Among 17 films that contain lead, which has an electron affinity of 3.878 eV, within 0.070 eV? To find out, we calculated the electron affinity of one candidate at a time with HSE06@PBE in GPAW 26.7.0. We did not relax the structures again. They had already been relaxed with PBEsol.

For each candidate, the band gap is already known from earlier calculations, as listed below.

<table>
<tr><th>candidate</th><th>crystal structure</th><th>film</th><th>band gap (eV)</th></tr>
<tr><td>Pb6SeS5(10-10)</td><td>P-3m1</td><td>7.3 Å</td><td>1.50</td></tr>
<tr><td>PbF2(111)</td><td>fluorite</td><td>17.0 Å</td><td>5.53</td></tr>
<tr><td>PbI2(001)</td><td>rutile</td><td>7.1 Å</td><td>2.25</td></tr>
<tr><td>PbCO3(010)</td><td>–</td><td>8 Å, O at the surface</td><td>5.12</td></tr>
<tr><td>PbSnS2(10-10)</td><td>R-3m</td><td>4.8 Å</td><td>1.43</td></tr>
<tr><td>PbClF(100)</td><td>P4/nmm</td><td>10.2 Å</td><td>4.55</td></tr>
<tr><td>Pb2TeS(010)</td><td>C2/m</td><td>4.4 Å</td><td>2.07</td></tr>
<tr><td>CaPbS2(11-20)</td><td>R-3m</td><td>8.1 Å</td><td>2.55</td></tr>
<tr><td>CaPbTe2(11-20)</td><td>–</td><td>9 Å, Te at the surface</td><td>1.97</td></tr>
<tr><td>Pb3TeSeS(11-20)</td><td>P3m1</td><td>6.5 Å</td><td>0.90</td></tr>
<tr><td>Pb6TeSe2S3(100)</td><td>C2/m</td><td>19.2 Å</td><td>0.61</td></tr>
<tr><td>BaSnPbO4(001)</td><td>–</td><td>13 Å, Pb at the surface</td><td>3.67</td></tr>
<tr><td>PbGeO3(001)</td><td>C2/m</td><td>13.4 Å</td><td>2.26</td></tr>
<tr><td>CdPb3Te4(100)</td><td>C2/m</td><td>21.9 Å</td><td>0.93</td></tr>
<tr><td>PbS(001)</td><td>rock salt</td><td>8.8 Å</td><td>1.40</td></tr>
<tr><td>Pb5TeS4(110)</td><td>I4/m</td><td>13.4 Å</td><td>1.28</td></tr>
<tr><td>CdPbSeS(11-20)</td><td>R3m</td><td>6.1 Å</td><td>2.73</td></tr>
</table>

Among films that contain lead, a larger band gap mostly goes with a smaller electron affinity, according to earlier results. This guides which candidate to try next.

The search begins with PbI2(001). Its electron affinity is 3.761 eV. Too low a value calls for a smaller band gap. The next candidate is CaPbTe2(11-20), at 1.97 eV, and it gives 2.968 eV. The rule of thumb fails for CaPbTe2(11-20), whose result lies further from the target. The band gap alone does not determine the outcome, so we proceed with further candidates. Since the result is too low, we moved to a smaller band gap and calculated Pb6TeSe2S3(100) (0.61 eV), obtaining 3.966 eV. A linear estimate from the last two results places the target near a band gap of 0.73 eV. The closest remaining candidate is Pb3TeSeS(11-20), at 0.90 eV, which gives 3.896 eV. The search is complete: this is the crystal being looked for.